The question is at which strain along [1-100] under uniaxial stress the density of Si3Ge3N8 (R-3m) comes to 5.20 g/cm³, within 0.01 g/cm³. It was answered by calculations with PET-OMat-S using UPET 0.3.1. No settings other than 0, +1.2, +2.4 and +3.6 % can be used in the calculations.

The search was begun at 0 %, where 5.28 g/cm³ was obtained. The result up to this point was too high. This, together with the fact that stretching a crystal usually lowers its density, led to +1.2 % being calculated next, and 5.24 g/cm³ was obtained. A linear estimate from the last two runs places the target near +2.4 %. The run was made at +2.4 %, the closest setting available, and gave 5.19 g/cm³. With this, the target was reached to within the tolerance after three runs in total.